### Search among crystals that contain sulfur for a target band gap

Among 14 crystals that contain sulfur, a crystal with a band gap of 1.95 eV, to within 0.10 eV, was sought. Candidates were calculated one after another with revPBE+D3, using SIESTA. Earlier calculations had already provided the mean nearest-neighbour distance for each candidate, as shown below.

| candidate | mean nearest-neighbour distance (Å) |
|---|---|
| Cd3HgTe3S (Ima2) | 2.6583 |
| Zn2SeS (P-4m2) | 2.3590 |
| Mg6Te2SeS3 (P31m) | 2.5152 |
| HgS (wurtzite) | 2.5444 |
| ZnCd2Hg2S5 (Imm2) | 2.4857 |
| CdS (zinc blende) | 2.5191 |
| Bi2Sb2Se3S3 (R3m) | 2.8248 |
| Mg6ZnCdS8 (Cmmm) | 2.6014 |
| GaS (P-6m2) | 2.3710 |
| Sb2S3 (R-3m) | 2.7467 |
| ZnS (P6_3mc) | 2.3360 |
| Hg3SeS2 (Imm2) | 2.5718 |
| BiSbTe2S (R3m) | 2.9721 |
| ZnS (wurtzite) | 2.3363 |

For crystals that contain sulfur, previous results indicated that the mean nearest-neighbour distance and the band gap mostly moved in opposite directions, those with a larger mean nearest-neighbour distance having a smaller band gap. This informed the selection.

The first calculation, for Mg6ZnCdS8, yielded 1.22 eV.

Being too low, the result led to the choice of ZnCd2Hg2S5, a crystal with a smaller mean nearest-neighbour distance of 2.4857 Å, which yielded 0.81 eV.

The value for ZnCd2Hg2S5 departed from the target rather than approaching it, indicating that factors other than the mean nearest-neighbour distance were involved. As the value fell short of the target, the next candidate was ZnS (P6_3mc), whose mean nearest-neighbour distance was smaller at 2.3360 Å. The result was 2.59 eV.

By a linear estimate from the two latest results, the target corresponds to a mean nearest-neighbour distance of about 2.3898 Å. The closest remaining candidate, GaS at 2.3710 Å, yielded 1.47 eV.

As the value fell short of the target, the next candidate was ZnS (wurtzite), whose mean nearest-neighbour distance was smaller at 2.3363 Å. The result was 2.65 eV.

As the value exceeded the target, the next candidate was Zn2SeS, whose mean nearest-neighbour distance was larger at 2.3590 Å. The result was 2.00 eV.

This crystal matched the target of 1.95 eV, and the search ended after six runs.